### The pressure at which AlFe (CsCl type) reaches the wanted lattice parameter a

For AlFe (CsCl type), we want a lattice parameter a of 2.808 Å (within 0.002 Å) and ask which pressure gives it. Calculations with PBE+D2 in Quantum ESPRESSO were used to find out. The calculations could be done at 0, 2.5, 5 and 7.5 GPa only.

At 0 GPa, the result is 2.846 Å. So far the value is too high. We know that pressure usually shortens the lattice parameters, so the next step was 2.5 GPa, which gave 2.832 Å.

Drawing a straight line through the last two results puts the target near 6.8 GPa, so we ran the closest available setting, 7.5 GPa, and got 2.808 Å. This meets the target of 2.808 Å within the tolerance, which ends the search.